Adjustment of the pressure to reach a chosen density for Ni2HgSi (P4/mmm)

This workflow searches for the pressure that brings the density of Ni2HgSi (P4/mmm) to 11.35 g/cm³ (tolerance 0.05 g/cm³). Each run is a PBE calculation in GPAW. Only the settings 0, 4, 8, 12 and 16 GPa are available for runs in this workflow.

The search begins with a run at 16 GPa. The result is 11.60 g/cm³. At this point the result is too high. It is known that pressure raises the density, so the search moves to 8 GPa, obtaining 11.14 g/cm³. Drawing a straight line through the two most recent points suggests about 11.7 GPa. The closest setting that can be used is 12 GPa, yielding 11.38 g/cm³. This lies within the tolerance, so the search ends.

A complete list of the runs, in chronological order, is given below.

```
pressure (GPa),density (g/cm³)
16,11.60
8,11.14
12,11.38
```